Matching a set minimum direct gap across crystals of space group Pmm2

The question is which of 11 crystals of space group Pmm2 has a minimum direct gap of 0.920 eV, within 0.090 eV. The minimum direct gap is calculated for one candidate at a time with revTPSS in VASP. Relaxation of the structures was done separately, with PBE. Already known for all candidates is the mean atomic mass. It appears in the table.

```
candidate   mean atomic mass (u)
Sr2TiSnO6                  43.78
ZrHf2GeO8                  54.07
Ca2TiSnO6                  34.27
HfTiPb2O6                  73.68
ZrTiPb2O6                  64.95
Zr3HfS8                    59.05
BaCaTi2O6                  36.91
Ti2SnPb3O9                 65.34
Zr3HfO8                    48.35
Ba2TiSnO6                  53.72
BaPbAsI                   136.59
```

The choice of candidate follows a rule for crystals of space group Pmm2. In earlier results, a higher mean atomic mass mostly came with a smaller minimum direct gap.

For BaCaTi2O6, the first candidate, the minimum direct gap is 2.843 eV. The target is lower. Hence HfTiPb2O6 is tried, whose mean atomic mass is higher at 73.68 u. Its value is 2.436 eV. This is above the target. The next candidate should have a higher mean atomic mass. The choice is BaPbAsI (136.59 u), which gives 0.943 eV. This result meets the target of 0.920 eV. The search ends with this crystal.